### Screening crystals that contain aluminium by minimum direct gap

Candidates: 15 crystals that contain aluminium. Target minimum direct gap: 2.8 eV, within 0.2 eV. Method: HSE03 in VASP, one candidate at a time. These calculations start from structures relaxed with r2SCAN. Each candidate's mean atomic mass is listed below. No calculation is needed for it.

\begin{tabular}{lr}
\hline
candidate & mean atomic mass (u) \\
\hline
AlGaIn2P4 (R3m) & 56.28 \\
ScAl3N4 (Cm) & 22.74 \\
AlN (P4\_2/mnm) & 20.49 \\
ScAlIn2N4 (Cm) & 44.70 \\
La2ScAlO6 (P4/mmm) & 44.58 \\
Al2InSb3 (Imm2) & 89.01 \\
SrTiAl2O6 (P4/mmm) & 28.54 \\
Al7InN8 (P-3m1) & 25.98 \\
YScAl2N4 (P4mm) & 30.48 \\
GaAlN2 (P-4m2) & 31.18 \\
Zn4AlInO7 (P6\_3/mmc) & 39.64 \\
HfTiAl4O10 (Amm2) & 30.89 \\
Al6As5P (P3m1) & 47.29 \\
SrHfAl2O6 (P4/mmm) & 41.61 \\
AlGaIn2Sb4 (R3m) & 101.67 \\
\hline
\end{tabular}

Earlier results for crystals that contain aluminium show a trend. Those with a higher mean atomic mass mostly have a smaller minimum direct gap. This guides the choice. The search starts with Al7InN8. The result is 5.0 eV. The result exceeds the target. So the search moves to a higher mean atomic mass, picking AlGaIn2P4 (56.28 u). The result is 1.5 eV. Fitting a straight line to the last two points gives a mean atomic mass of about 45.03 u. ScAlIn2N4, at 44.70 u, is the nearest match left. It yields 2.8 eV. This is the crystal that was looked for. The search took three runs.